## Finding the biaxial strain in the (100) plane at which Sn2Pb2TeSe2S (P4/mmm) reaches a target mean nearest-neighbour distance

Finding the biaxial strain in the (100) plane at which the mean nearest-neighbour distance of Sn2Pb2TeSe2S (P4/mmm) is 2.9859 Å, within 0.0010 Å, took several r2SCAN+rVV10 calculations in the unnamed code, which I describe below. Runs are possible only at -0.75, 0, +0.75 and +1.5 %, so that is the set of settings to choose from.

I started at 0 % and got 2.9981 Å.

The value so far was too high, and since stretching a crystal usually moves its atoms apart, the next setting had to lie on the side that corrects this. I chose -0.75 %, which gave 2.9862 Å. Since this lies within the tolerance, the search was complete after two runs.